The task is to find, among 14 crystals that contain tin, a crystal whose volume per atom is 36.66 Å³, allowing a deviation of 1.00 Å³. We calculate the candidates one after another with PET-OMat-S+D3(BJ) in UPET. The table below gives the mean atomic mass of each candidate, which is known in advance.

```
candidate          mean atomic mass (u)
CsSnI3 (P4/mbm)                  126.46
Si7SnC8 (P3m1)                    25.71
SrSnO3 (Pnma)                     50.87
TiFe2Sn (Heusler)                 69.57
Cs6ZnSnS6 (Cm)                    83.85
K2MgSnF6 (C2/m)                   33.52
ZrSn2S6 (C2/m)                    57.89
CdSnO3 (R-3)                      55.82
Sn2SeS3 (Pmc2_1)                  68.76
CuSnH12N2O6 (P-1)                 14.47
SnBr4 (P-43m)                     87.67
CdSnO2 (P4mm)                     65.78
ZrHfSn2S8 (Pm)                    63.63
SnH9C3Cl (P2_1/m)                 14.23
```

Within crystals that contain tin, earlier results show that the volume per atom is mostly larger when the mean atomic mass is higher. This observation guides the choice that follows.

For the first run we choose SnH9C3Cl, and obtain 11.66 Å³. Since the value is too low, the next candidate should have a higher mean atomic mass. We take SnBr4 (87.67 u) and find 37.04 Å³. This is the crystal we were looking for, and the search ends here after two runs.